The question was what strain along [010] under uniaxial stress brings the volume per atom of ZrHf2Te3Se3 (Cm) to 27.030 Å³, give or take 0.030 Å³. I searched for the answer with PBE+D3(BJ) in VASP. I can't choose the setting freely. The runs can be done at -2, -1, 0, +1 and +2 % and at no other values.

Starting at +1 %, I got a value of 26.881 Å³.

The last result was too low, and since stretching a crystal usually gives it more volume, +2 % was the sensible next setting. That run gave 27.030 Å³. That falls within the tolerance, so I did not need further runs. It took two runs in all.